Reaching a wanted density in CoNiCu4Sn2 (Amm2): a scan of the strain along [001] under uniaxial stress

The aim is to find the strain along [001] under uniaxial stress at which the density of CoNiCu4Sn2 (Amm2) reaches 9.20 g/cm³, within 0.01 g/cm³. Calculations with PBE in GPAW are used to answer this. At settings other than -2.4, -1.2, 0, +1.2 and +2.4 %, no runs could be done.

The search begins at +2.4 %, and the result there is 9.04 g/cm³.
Up to this point the value was too low. It is known that stretching a crystal usually lowers its density, so the search moved to +1.2 % and obtained 9.08 g/cm³.
From a straight line through the last two runs, the target should be reached near -2.4 %. The run at -2.4 %, the nearest available setting, gives 9.20 g/cm³.
This meets the target within the tolerance, which ended the search.